The question is which of 10 crystals that contain caesium has a mean nearest-neighbour distance of 3.20 Å, to within 0.04 Å. We answer it with MACE-MPA-0 calculations in MACE 0.3.16, one candidate at a time.

The table collects the mean atomic mass of the candidates, which we know before starting.

| candidate | mean atomic mass (u) |
|---|---|
| Cs3TaO8 (I-42m) | 59.0 |
| CsNiCl3 (P6_3/mmc) | 59.6 |
| CsTi2P2 (I4/mmm) | 58.1 |
| Cs4HfSnI12 (R-3m) | 130.6 |
| Cs2Pt (P6_3/mmc) | 153.6 |
| CsInCl3 (cubic perovskite) | 70.8 |
| Cs2LiAlI6 (P4/mmm) | 106.1 |
| CsLiNb2O6 (P4/mmm) | 42.2 |
| Cs2SnPbBr6 (P4/mmm) | 107.1 |
| Cs2Ba2Br3Cl3 (P-4m2) | 88.7 |

For crystals that contain caesium, earlier results link a higher mean atomic mass to a larger mean nearest-neighbour distance in most cases, which directs the search.

For CsTi2P2, the first candidate, we obtain a mean nearest-neighbour distance of 2.73 Å.

Since the result is too low, the next candidate has a higher mean atomic mass. For Cs2LiAlI6 (106.1 u), we obtain 3.07 Å.

A linear estimate from the last two points suggests a mean atomic mass near 124.5 u. The closest remaining candidate is Cs4HfSnI12, at 130.6 u, giving 3.20 Å.

With this result, the search finds the crystal that matches the target of 3.20 Å.